The biaxial strain in the (11-20) plane is sought at which LiTiS2 (P-3m1) has a mean nearest-neighbour distance of 2.449 Å, to within 0.001 Å. The mean nearest-neighbour distance is calculated with LDA using VASP. Runs can be performed at -0.8, 0, +0.8 and +1.6 %, and at no other setting.

The search starts at +1.6 %, with a result of 2.456 Å.

It is known that stretching a crystal usually moves its atoms apart. As the value was too high, the search moved to +0.8 %, and the result was 2.450 Å.

This lies within the tolerance of the target value, and the search ends here.